The aim is a crystal among 9 films with (100) faces that contain oxygen whose electron affinity is 3.3 eV, within 0.1 eV. The electron affinity is obtained with PBE in SIESTA for one candidate after another. Earlier calculations provide the band gap of all candidates. They are listed here.

| candidate | crystal structure | film | band gap (eV) |
|---|---|---|---|
| ScAlO3(100) | C2/m | 12.5 Å | 4.1 |
| Sr2ZrSnO6(100) | I4/m | 5.8 Å | 3.1 |
| SrCaTi2O6(100) | I-42m | 10.9 Å | 2.6 |
| LaNbSi2O8(100) | I-4m2 | 3.4 Å | 1.1 |
| Zr3Sn2O10(100) | – | 9 Å, Sn at the surface | 0.4 |
| HfTiO4(100) | – | 8 Å, O at the surface | 3.0 |
| HfO2(100) | Pca2_1 | 10.5 Å | 4.1 |
| MgZnO2(100) | Ama2 | 14.8 Å | 1.9 |
| Hf2SO3(100) | – | 10 Å, S at the surface | 2.0 |

For films with (100) faces that contain oxygen, earlier results link the band gap to the electron affinity: where the band gap is larger, the electron affinity is mostly smaller. The choice of candidates follows this. The first candidate is MgZnO2(100), with an electron affinity of 3.6 eV. The result exceeds the target. Hf2SO3(100), whose band gap is larger at 2.0 eV, follows and gives 4.4 eV. Hf2SO3(100) goes against the rule of thumb and moves away from the target. Other factors than the band gap play a part, and the search goes on. With the value too high, the next candidate is Sr2ZrSnO6(100), with a larger band gap (3.1 eV). It yields 2.0 eV. A straight line through the last two points suggests a band gap of about 2.5 eV, so SrCaTi2O6(100), with 2.6 eV, is next. It gives 3.3 eV. The search ends with this crystal, which meets the target of 3.3 eV after four runs.